This section describes how I searched for the biaxial strain in the (001) plane at which the minimum direct gap of Te2C (Pbcn) equals 1.51 eV within 0.02 eV, with calculations at the HSE06+D3 level in VASP. Only -2.4, -1.2, 0, +1.2 and +2.4 % can be used as settings.

The first run, at 0 %, gives 1.62 eV. The first result exceeds the target. To find out which way to go, I made a second run at +1.2 % and obtained 1.70 eV. Drawing a straight line through the two most recent results puts the target at roughly -1.7 %. The nearest setting I can use is -1.2 %. It gives 1.50 eV. This falls within the tolerance, which ends the search after three runs.